Using LAK in VASP 6.6.1, the strain along [001] under uniaxial stress was adjusted from run to run to bring the mean nearest-neighbour distance of InAs (zinc blende) to 2.683 Å, within 0.001 Å. The available settings are limited to -2.4, -1.2, 0, +1.2 and +2.4 %.

The search begins at 0 %, which yields 2.691 Å. The value so far is too high. Since stretching a crystal usually moves its atoms apart, the next run used −1.2 %, which gave 2.687 Å. The last two runs, joined by a straight line, point to about −2.4 %. Taking the nearest available setting, −2.4 %, gives 2.683 Å. The result falls within the tolerance, which completes the search.